In this example we search 14 crystals of space group P3m1 for a maximum zone-centre phonon frequency without LO shift of 126 cm⁻¹, allowing 20 cm⁻¹, and we calculate the maximum zone-centre phonon frequency without LO shift of one candidate at a time with MACE-MPA-0 in MACE. Each candidate's bulk modulus is already available from earlier calculations, and the table below sets these values out.

```
candidate,bulk modulus (GPa)
Al3NiCuPt,159.2
HfTi3Al2C2,134.5
ZnPbAsP,29.1
TaSi4C5,204.7
Ta3Nb3CN2,269.8
YZr2Hf,83.8
TiTa2NbN4,309.2
GaIn5As5P,54.1
InNiAg,102.0
FeNi2Rh,182.9
VMoSiC,175.7
TiNbW3N5,408.8
TiVC,201.2
Co2NiSi2,192.6
```

For crystals of space group P3m1, earlier results suggest that the bulk modulus and the maximum zone-centre phonon frequency without LO shift tend to rise together: a higher bulk modulus mostly comes with a higher maximum zone-centre phonon frequency without LO shift. This helps us choose among the candidates.

We start with InNiAg, whose maximum zone-centre phonon frequency without LO shift comes out as 166 cm⁻¹. Since the result is too high, YZr2Hf comes next. Its bulk modulus of 83.8 GPa is lower. The calculation gives 123 cm⁻¹. This crystal thus meets the target of 126 cm⁻¹ within the tolerance, and the search is complete after two runs.